### The elastic constant C33 across crystals of space group P3m1 and the crystal closest to a target

We are looking among 14 crystals of space group P3m1 for one with an elastic constant C33 of 437.93 GPa, give or take 20.00 GPa. Each candidate is calculated separately with PET-OMat-S in UPET.

Here is the volume per atom of each candidate, as found in earlier calculations.

| candidate | volume per atom (Å³) |
|---|---|
| Hf2VCN2 | 11.0 |
| AlCoPt | 13.6 |
| ZrHfMo4N6 | 10.7 |
| MnCrGeP | 13.0 |
| TiNb2MoN4 | 10.5 |
| AgGaS2 | 19.5 |
| In4Au3Sn2 | 25.3 |
| ScAlN2 | 12.6 |
| TaNbC | 14.1 |
| Ga3InSb2As2 | 28.4 |
| Al3BiSbP | 27.8 |
| Cu2Ag7Sn3 | 19.1 |
| Al4AsP3 | 21.5 |
| Al4Ir2Ru2Mo | 17.1 |

The choice follows a trend seen for crystals of space group P3m1. Earlier results show that a larger volume per atom mostly comes with a lower elastic constant C33. We start with Al4AsP3: 160.68 GPa. That is too low, so the next pick has a smaller volume per atom: MnCrGeP, at 13.0 Å³. It gives 199.30 GPa. Too low. We move to a smaller volume per atom and take TiNb2MoN4, with 10.5 Å³, which gives 705.66 GPa. The linear estimate from the last two results is a volume per atom of about 11.8 Å³. Of those left, ScAlN2 is nearest at 12.6 Å³: 204.87 GPa. Drawing a line through the last two points, the target sits near a volume per atom of 11.6 Å³. Hf2VCN2 comes closest with 11.0 Å³ and gives 430.19 GPa. This is the crystal we were after, found after five runs.